# Finding the biaxial strain in the (11-20) plane that gives YAlO3 (P6_3/mmc) the wanted band gap

Calculations with GPAW at the PBE0@PBE level are employed to determine the biaxial strain in the (11-20) plane at which the band gap of YAlO3 (P6_3/mmc) equals 5.88 eV within 0.02 eV. Structural relaxation preceded the calculations and was performed with PBE. Because runs can be performed only at 0, +1.5, +3 and +4.5 %, the discussion that follows is confined to these settings.

Starting at 0 %, one obtains 5.97 eV. A value that is too high at the very end of the range leaves only the settings on one side to be tried, and the search accordingly moved to +1.5 %, where the result was 5.88 eV. This value is within the tolerance of the target, so no further runs were needed, and the search was complete after two runs.